Question: what pressure gives Al2AgSn2Sb (P-6m2) a mean nearest-neighbour distance of 2.867 Å, within 0.004 Å? The runs below use PBE+D3 as implemented in CP2K. I can run calculations only at the following settings: 0, 1.5, 3 and 6 GPa.

The first run, at 0 GPa, gives 2.905 Å. My current result is too high, and pressure usually brings the atoms closer together. I therefore chose 3 GPa and obtained 2.865 Å. That is within the tolerance, so the search ends here.